Suppose we need CoPtO2 (R-3m) with a Drude plasma energy of 4.674 eV, within 0.005 eV. Which pressure achieves this? Calculations with PBEsol in the unnamed code will tell. Calculations are available only at the following settings: 0, 1.5, 3 and 4.5 GPa.

Starting at 0 GPa, the calculation yields 4.646 eV. Since the opening run sat at an end of the available settings and fell short of the target, the search can move in one direction only. The next candidate is 3 GPa, which yields 4.707 eV.

Next, a straight line through the two latest points suggests about 1.4 GPa. The nearest available choice, 1.5 GPa, yields 4.675 eV. Since this result is within the tolerance of the target, no further run is needed.